The goal was to identify which of 14 crystals that contain cadmium has a bulk modulus of 105.6 GPa to within 4.0 GPa. For this purpose, the bulk modulus was calculated with PET-OMat-S in UPET, one candidate after another. Earlier calculations provide the mean nearest-neighbour distance for each candidate, and these values are collected in the following table.

| candidate | mean nearest-neighbour distance (Å) |
|---|---|
| CdCuO2 (P4/mmm) | 2.27 |
| CdPbTe2 (R-3m) | 3.13 |
| YCd4PO4 (P4/mmm) | 2.35 |
| Zn2CdHgTe4 (P-42m) | 2.74 |
| CdHg4S5 (P3m1) | 2.59 |
| Cd4Ni3 (C2/m) | 2.54 |
| CaMg2CdI2N2 (Cmm2) | 2.33 |
| Mg4CdSnO6 (P-3m1) | 2.20 |
| CdMoSnO6 (P312) | 2.01 |
| CdNi2Au2Ge (P-6m2) | 2.61 |
| Cd7Te5Se2 (R3m) | 2.79 |
| Sr3CdFe2O6 (C2/m) | 2.19 |
| Mg6Cd2Se3S5 (P3m1) | 2.51 |
| In2CdSnAs4 (I-42m) | 2.67 |

Among crystals that contain cadmium, earlier results indicate that a larger mean nearest-neighbour distance is mostly accompanied by a lower bulk modulus. This relation was used to select the next candidate. The first candidate, CaMg2CdI2N2, gives a bulk modulus of 38.6 GPa. This is below the target, so we turned to a crystal with a smaller mean nearest-neighbour distance, namely CdMoSnO6 (2.01 Å), which gives 103.6 GPa. The crystal thus meets the target of 105.6 GPa within the tolerance and is the one the search was aimed at.